Volume per atom of TaWN2 (Pmm2) versus biaxial strain in the (010) plane: search for a target value

The volume per atom of TaWN2 (Pmm2) should reach 10.473 Å³, within 0.010 Å³. The biaxial strain in the (010) plane needed for this is found by PBEsol calculations in the unnamed code. Runs can be made at -0.5, 0, +0.5 and +1 % and at no other settings.

A first run at 0 % gives 10.327 Å³.

Because stretching a crystal usually gives it more volume, a value that is too low points to the next setting, +1 %. It gives 10.475 Å³. With 10.475 Å³ at +1 %, the search ends after two runs.